Searching crystals that contain vanadium for a target density of states at the Fermi level

Among 8 crystals that contain vanadium, which reaches a density of states at the Fermi level of 0.288 states/eV per atom to within 0.020 states/eV per atom? Calculations with VASP at the PBE+D3(BJ) level, one crystal at a time, decide it.

The mean nearest-neighbour distance of each candidate is known from earlier calculations and listed below.

```
candidate  structure  mean nearest-neighbour distance (Å)
VS2        CdI2 type                                2.332
V2BrClO2        Pmm2                                2.108
VWSe2S2         P3m1                                2.418
VWTe2S2         P3m1                                2.489
VTe2       CdI2 type                                2.675
VMoSe3S         P3m1                                2.459
VSeS           P-3m1                                2.384
VPtS4           P2/m                                2.372
```

The choice is guided by earlier results for crystals that contain vanadium: where the mean nearest-neighbour distance is larger, the density of states at the Fermi level is mostly lower.

The search begins with VPtS4, at 0.408 states/eV per atom.

Above the target, hence VMoSe3S next, whose mean nearest-neighbour distance of 2.459 Å is larger. Result: 0.221 states/eV per atom.

From a straight line through the last two points, the mean nearest-neighbour distance should be near 2.428 Å. We choose VWSe2S2, with 2.418 Å, and obtain 0.242 states/eV per atom.

Too low. Next is VSeS, with the smaller mean nearest-neighbour distance of 2.384 Å, giving 0.283 states/eV per atom.

After four runs, VSeS gives 0.283 states/eV per atom and meets the target of 0.288 states/eV per atom.